## The minimum direct gap of Al3As2P (P3m1) as a function of strain along [11-20] under uniaxial stress

The question here: at what strain along [11-20] under uniaxial stress does the minimum direct gap of Al3As2P (P3m1) reach 1.910 eV, within 0.007 eV? We answer it with AM05 calculations in VASP. Before these calculations, the crystal structures were relaxed with a different method, PBE. In this set of calculations, runs are possible at -3, -2, -1 and 0 % and nowhere in between.

We start at -2 % and get 1.891 eV. The value is too low, and one run alone does not show the direction, so we add a run at 0 %. Result: 1.942 eV. A linear estimate from the last two points puts the target near -1.3 %, so we run at -1 %, the closest setting, and get 1.924 eV. The results for the neighbouring settings -2 % and -1 % bracket 1.910 eV, but both fall outside the tolerance. The nearest is -1 %, at 1.924 eV. If we interpolate in a straight line, the target sits at about -1.4 %.